Search among crystals of two elements for a given density of states near the Fermi level

Target: density of states near the Fermi level of 0.31 states/eV per atom, within 0.02 states/eV per atom, among 10 crystals of two elements. Method PBE+D3, program CP2K 2026.2, one candidate per run. From earlier calculations, the mean nearest-neighbour distance is available for every candidate. These values are tabulated below.

\begin{tabular}{lr}
\hline
candidate & mean nearest-neighbour distance (Å) \\
\hline
LaAg (CsCl type) & 3.3015 \\
CdAg (CsCl type) & 2.9322 \\
Bi3Se4 (R-3m) & 2.9348 \\
InAu (CsCl type) & 2.9981 \\
PbBi (P4/mmm) & 3.5022 \\
Ge7C (Cm) & 2.2547 \\
Ca2P (R-3m) & 2.8369 \\
Ga2Au (antifluorite) & 2.6449 \\
Li3In (Fm-3m) & 2.8476 \\
InTe (rock salt) & 3.1273 \\
\hline
\end{tabular}

For crystals of two elements, a larger mean nearest-neighbour distance has mostly been found together with a higher density of states near the Fermi level in earlier results. The next candidate was selected on this basis. For Li3In, taken first, the density of states near the Fermi level is found to be 0.39 states/eV per atom. Above target, hence a candidate with a smaller mean nearest-neighbour distance: Ca2P (mean nearest-neighbour distance 2.8369 Å) gives 0.66 states/eV per atom. The result for Ca2P moved away from the target, against the rule of thumb. The mean nearest-neighbour distance is therefore not all that counts. The search is continued. To bring the value down, Ge7C is calculated (mean nearest-neighbour distance 2.2547 Å, smaller): 0.07 states/eV per atom. Since the result is too low, Ga2Au follows, its mean nearest-neighbour distance being larger at 2.6449 Å. It gives 0.31 states/eV per atom. With this result the search ends, since this crystal is the one being looked for.